To find the share of In replaced by Y at which AlInO3 (R32) has a mean nearest-neighbour distance of 2.007 Å (within 0.002 Å), calculations were run with PBEsol using VASP. The data set contains runs for 0, 25, 50, 75 and 100 %, and for no other settings.

A first run is made at 75 %. It gives 1.989 Å.

This is too low. With one run it is not yet clear which way to go, so a second run is made at 50 %. It gives 1.981 Å.

Going in that direction made the result worse, so the run at 100 %, on the other side, comes next and gives 2.007 Å.

Since this falls within the tolerance, the search is complete.